Solution: choosing the share of Mg replaced by Zn that gives NaMgAs (P4/nmm) its wanted Young's modulus

Problem: at which share of Mg replaced by Zn does the Young's modulus of NaMgAs (P4/nmm) reach 54.0 GPa, within 0.2 GPa? Calculations with PET-OMAD-S in UPET 0.3.1 answer this. The setting must be one of 0, 25, 50, 75 and 100 %, as no other runs are possible.

To begin, 75 % is tried, giving 54.5 GPa.

Since the value is too high and a single run gives no direction, a second run follows at 100 %, with 57.1 GPa.

Wrong direction: the value moved away from the target, so 50 % is tried on the other side and gives 54.0 GPa.

Here the result meets the target of 54.0 GPa within the tolerance, and the search is finished.

Each run mentioned above appears in the following table, in the order it was made.

```
share replaced (%)  Young's modulus (GPa)
75                                   54.5
100                                  57.1
50                                   54.0
```